For Si2GeO6 (C222), the pressure is sought at which the volume per atom comes to 13.195 Å³ within 0.070 Å³. The runs use PBEsol in VASP. Calculations are available only at the following settings: 0, 3, 6 and 12 GPa.

At 0 GPa, the first run yields 14.657 Å³. The value so far is too high. Since pressure lowers the volume per atom, the next run uses 6 GPa, which gives 13.948 Å³. A straight line through the two latest runs gives about 12.4 GPa. Rounded to the nearest setting, 12 GPa, the run yields 13.235 Å³. The value falls inside the tolerance around the target, 13.195 Å³, and the search ends.